**Minimum direct gap of CsAuI3 (I4/mmm) as a function of biaxial strain in the (100) plane**

At which biaxial strain in the (100) plane does the minimum direct gap of CsAuI3 (I4/mmm) reach 1.122 eV, within 0.007 eV? Calculations with HSE06@PBE in GPAW answer this. All structures come from an earlier relaxation with PBE. Calculations can be done for -2.4, -1.2, 0, +1.2 and +2.4 % and for no other setting.

The first run, at 0 %, gives 1.211 eV.

Too high so far. To find the direction, we try -2.4 %. The result is 1.119 eV.

This result meets the target. The search stops after two runs.

By interpolation, the value would be exactly 1.122 eV at about -2.32 %.